The aim was to find the biaxial strain in the (0001) plane at which the volume per atom of MgZnO2 (P3m1) reached 12.35 Å³, within 0.02 Å³. This was answered with PET-OMat-S calculations in UPET. Runs were possible only at the following settings: -2, -1, 0, +1 and +2 %.

The first run, at 0 %, gave 12.30 Å³. With the value so far too low, the search moved to the side indicated by the physics, because stretching a crystal usually gives it more volume. The run at +2 % gave 12.51 Å³. The results at 0 % and +2 % bracketed the target. A run at +1 %, between them, gave 12.42 Å³. Results for 0 % and +1 %, neighbouring settings, fell on either side of 12.35 Å³, both outside the tolerance, so no setting was found. The result for 0 %, 12.30 Å³, was the closest. On a straight line between the two results the target would be reached at about +0.4 %.